Screening crystals of three elements by effective hole mass

Calculations with PBE in SIESTA 5.4.2 search 11 crystals of three elements for an effective hole mass of 0.624 mₑ, within 0.050 mₑ, one candidate at a time. The crystal structures rest on a relaxation with PBEsol, carried out before the present calculations. The following table reports the band gap of each candidate as known from earlier calculations.

```
candidate,structure,band gap (eV)
LaScO3,I4/mcm,3.29
Ga2InP3,P3m1,1.09
Hf3SiO8,C2/m,2.69
GaInS3,R3c,0.41
SnSiO4,Cmmm,1.95
YNbO4,P-4m2,1.62
Si8Sn3C,Cm,0.31
ZrPtGe,half-Heusler,1.25
AlGa2P3,P3m1,1.61
AlInP2,F-43m,1.29
Cd8Se7S,Pm,0.82
```

The search draws on a trend among crystals of three elements: in earlier results, those with a larger band gap mostly show a larger effective hole mass.

1. The search starts with Hf3SiO8, whose effective hole mass comes out at 2.375 mₑ.
2. That is too high, so the next candidate has a smaller band gap: GaInS3, at 0.41 eV. It gives 0.619 mₑ.

This meets the target of 0.624 mₑ, so this crystal is the one sought.